# Screening crystals of space group Pnnm for a required minimum direct gap

Among 8 crystals of space group Pnnm, we want the one whose minimum direct gap lies within 0.30 eV of 1.49 eV. We calculate the minimum direct gap for one candidate at a time with G0W0@PBE, using VASP 6.6.1. Before these calculations, all structures had been relaxed with PBEsol.

For each candidate the mean atomic mass is known in advance. The values are as follows.

| candidate | mean atomic mass (u) |
|---|---|
| CaI2 | 98 |
| MgCl2 | 32 |
| OsSe2 | 116 |
| OsAs2 | 113 |
| CaCl2 | 37 |
| RuSe2 | 86 |
| RuP2 | 54 |
| SrCl2 | 53 |

In earlier results for crystals of space group Pnnm, candidates with a higher mean atomic mass mostly showed a smaller minimum direct gap. That trend guides the selection here.

1. Run 1: OsSe2, giving 0.57 eV.
2. To bring the value up toward the target, we try a lower mean atomic mass. OsAs2, at 113 u, gives 1.28 eV.

That meets the requirement, and this crystal is the one the search was after. The search took two runs.